# Selection from crystals that contain gold by density

The search covers 10 crystals that contain gold, with a target density of 12.31 g/cm³ and a tolerance of 0.40 g/cm³. Calculations are made with PBEsol in SIESTA, one candidate at a time.

Each candidate is listed below together with its known mean atomic mass.

| candidate | structure | mean atomic mass (u) |
|---|---|---|
| AuPtSn8 | C222 | 134.2 |
| NiAuPb4 | I422 | 180.7 |
| Ag3Au | P-3m1 | 130.1 |
| AuAsPI | Pmm2 | 107.4 |
| AuPt3 | Cu3Au type | 195.6 |
| Zn2AuGe | F-43m | 100.1 |
| AgAuI2 | P3m1 | 139.7 |
| In2Au2Bi | P3m1 | 166.5 |
| NbAu3 | P4/mmm | 171.0 |
| ZnAu2SnSe3S | Cm | 105.9 |

Among crystals that contain gold, a higher mean atomic mass has mostly been found together with a higher density in earlier calculations, and the search is guided accordingly. The first candidate is AuPt3, with a density of 20.96 g/cm³. Too high. A lower mean atomic mass is chosen next, that of Ag3Au (130.1 u), which yields 12.78 g/cm³. Since the value is too high, AuAsPI is calculated next for its lower mean atomic mass of 107.4 u. The result is 7.62 g/cm³. The search was ended without a match. From the results obtained and the rule applied in the search, the wanted crystal is expected to have a mean atomic mass between 107.4 u and 130.1 u, but none of the untried candidates falls in this range. The closest value was found for Ag3Au, at 12.78 g/cm³.